# Finding the strain along [010] under uniaxial stress that gives ScAlGaInO6 (Cm) a target band gap

Target: a band gap of 2.96 eV for ScAlGaInO6 (Cm), within 0.01 eV. Setting varied: strain along [010] under uniaxial stress. Each run is calculated with RPBE in GPAW 26.7.0. These calculations start from structures relaxed with another method, PBEsol. The set of permitted settings is limited to -0.8, 0, +0.8 and +1.6 %.

A first calculation at 0 % gives 3.00 eV. Too high, but a single run cannot show which way to move. The second run, at +0.8 %, yields 2.96 eV. This is within the tolerance of the target, and the search ends after two runs.